The question is which of 11 crystals that contain cadmium has a maximum zone-centre phonon frequency without LO shift of 280.32 cm⁻¹, within 10.00 cm⁻¹. The maximum zone-centre phonon frequency without LO shift is calculated with PBE in GPAW 26.7.0, one candidate at a time.

The table below lists the mean nearest-neighbour distance for each candidate, taken from earlier calculations.

```
candidate  structure  mean nearest-neighbour distance (Å)
CdF2        fluorite                                2.370
Cd4Te2SeS         Pm                                2.668
CdHgTeS         Pmm2                                2.695
CdTe        wurtzite                                2.855
CdS        rock salt                                2.744
Cd4Te3Se        P3m1                                2.787
CdCuF3          P2/m                                1.976
BeCd2Se2S       Imm2                                2.349
HgCdSe2        P-4m2                                2.689
CdPbSe2        P-4m2                                2.772
CdPbTe2       I4/mcm                                3.040
```

Earlier results for crystals that contain cadmium point to a tendency for the maximum zone-centre phonon frequency without LO shift to be lower when the mean nearest-neighbour distance is larger, and the search makes use of this.

The calculation for Cd4Te2SeS, the first candidate, yields a maximum zone-centre phonon frequency without LO shift of 243.42 cm⁻¹. Since the result lies below the target, the next candidate should have a smaller mean nearest-neighbour distance. The crystal CdF2, with 2.370 Å, gives 283.83 cm⁻¹. The value is close enough to the target of 280.32 cm⁻¹, so the search ends with this crystal.